The 13 crystals of space group I4/mmm are searched for an elastic constant C11 of 577 GPa, within 20 GPa, by calculating one candidate at a time with PBEsol in the unnamed code. For each candidate, the volume per atom from earlier calculations is as follows.

| candidate | volume per atom (Å³) |
|---|---|
| Nb3Cu2 | 15.300 |
| Fe2CoPt5 | 13.819 |
| Ba3In2Cl2O5 | 18.513 |
| Hf2TiVN4 | 10.359 |
| La4InTe3 | 32.952 |
| CaCu2S2 | 16.128 |
| AlPd8 | 14.389 |
| Nb2Ru | 16.183 |
| K2Na2I2O | 30.244 |
| WSi2 | 13.360 |
| LiPt8 | 14.576 |
| MnFe2Pt5 | 14.080 |
| Ru8W | 13.641 |

Earlier results for crystals of space group I4/mmm show that a larger volume per atom mostly goes with a lower elastic constant C11. This guides the choice among the candidates.

1. Starting with Fe2CoPt5 gives 438 GPa.
2. Too low. Next is Hf2TiVN4, whose volume per atom is smaller at 10.359 Å³, giving 567 GPa.

This crystal meets the target 577 GPa within the tolerance and ends the search after two runs.